The task is to find, among 9 crystals that contain indium, a crystal with a minimum direct gap of 0.755 eV, within 0.030 eV. Candidates are calculated one at a time with r2SCAN in GPAW 26.7.0. Structural relaxation preceded these calculations and was carried out with PBEsol.

The table below gives the known mean atomic mass of each candidate.

| candidate | structure | mean atomic mass (u) |
|---|---|---|
| InSb | wurtzite | 118 |
| Ga4InBN6 | P3m1 | 41 |
| Y2InN3 | I4/mmm | 56 |
| YSc2InN4 | Pmm2 | 44 |
| Ga5InAs6 | P31m | 76 |
| ScInCu2O4 | C2/m | 44 |
| Al5InN6 | R3 | 28 |
| K6InAuS4 | R-3 | 56 |
| Ga2InP3 | Cm | 58 |

The choice of candidates follows a trend seen in earlier results for crystals that contain indium, where a higher mean atomic mass mostly goes with a smaller minimum direct gap.

The search starts with Ga2InP3, which gives 1.511 eV. This is above the target, so the next candidate has a higher mean atomic mass: Ga5InAs6, with a mean atomic mass of 76 u. It gives 0.749 eV. The result agrees with the target of 0.755 eV within the tolerance. The search ends with this crystal.